Among 8 crystals of two elements, a crystal with a c-axis Drude plasma energy of 3.8 eV within 0.2 eV is sought. The candidates are calculated one after another with r2SCAN in the unnamed code. The following table lists the candidates together with their Fermi velocity, taken from earlier calculations.

| candidate | structure | mean Fermi velocity (×10⁵ m/s) |
|---|---|---|
| Ta3Nb | P4/mmm | 5.28 |
| Ag3Ir | P-6m2 | 5.14 |
| PtIr | R-3m | 5.08 |
| YB2 | I4/mmm | 5.35 |
| CuAg | WC type | 11.64 |
| Ti2Pd | I4/mmm | 4.45 |
| In2Co | P4/mmm | 5.09 |
| ZrAs | NiAs type | 4.64 |

In earlier results for crystals of two elements, crystals with a higher Fermi velocity were mostly found to have a higher c-axis Drude plasma energy, and this was taken into account in choosing the next candidate.

Calculation of Ag3Ir as the first candidate yields 5.5 eV. To lower the result, a crystal with a lower Fermi velocity is selected: Ti2Pd (4.45 ×10⁵ m/s). Its calculation yields 3.9 eV. This crystal is therefore the one that was sought, and the search was concluded after two runs.